Below, the share of Sn replaced by Ti is varied for GeSn3O8 (C2/m) until its lattice parameter a lies within 0.0100 Å of 9.2125 Å. The calculations were done in VASP 6.6.1 with PBEsol. Results can be looked up for the settings 0, 33.3, 66.7 and 100 %, but not for any intermediate setting.

A first calculation at 0 % yields 9.3136 Å. The first run was made at an extreme setting, and the result was above the target. Only one side of the range is left to try. With 33.3 % the value is 9.2078 Å. This is within the tolerance, so the search stops here. An interpolation between the runs suggests that exactly 9.2125 Å corresponds to about 31.8 %.